## Finding a crystal with a chosen formation energy among crystals of space group Cm that contain arsenic

Task: among 12 crystals of space group Cm that contain arsenic, find one with a formation energy of −0.215 eV/atom, within 0.009 eV/atom. I compute one candidate at a time, using PET-OMAD-S in UPET 0.3.1. The mean atomic mass is known in advance for all candidates:

| candidate | mean atomic mass (u) |
|---|---|
| AlGaIn2As4 | 78 |
| Al4SbAsP2 | 46 |
| Mg6Sb3As | 59 |
| Al6SbAs4P | 51 |
| AlGa4InAs6 | 73 |
| Ta5Sb3As | 149 |
| Al3Ga2Sb3As2 | 74 |
| AlIn4As4P | 82 |
| In4SbAsP2 | 90 |
| Ga3As2N | 62 |
| Mg6SbAs3 | 49 |
| Al2GaAs2P | 51 |

For crystals of space group Cm that contain arsenic, I know from earlier results that the formation energy is mostly higher when the mean atomic mass is higher. I pick candidates accordingly.

The first calculation, for Mg6Sb3As, gives −0.427 eV/atom. That is below the target. Next is In4SbAsP2, with a higher mean atomic mass of 90 u. Result: −0.147 eV/atom. The last two results, joined by a straight line, point to a mean atomic mass of about 82 u. I pick AlIn4As4P, at 82 u, and get −0.243 eV/atom. I found no match. From the results so far and the rule behind the search, the crystal I want should have a mean atomic mass between 82 u and 90 u, but none of the untried candidates falls in that range. The closest was AlIn4As4P, at −0.243 eV/atom.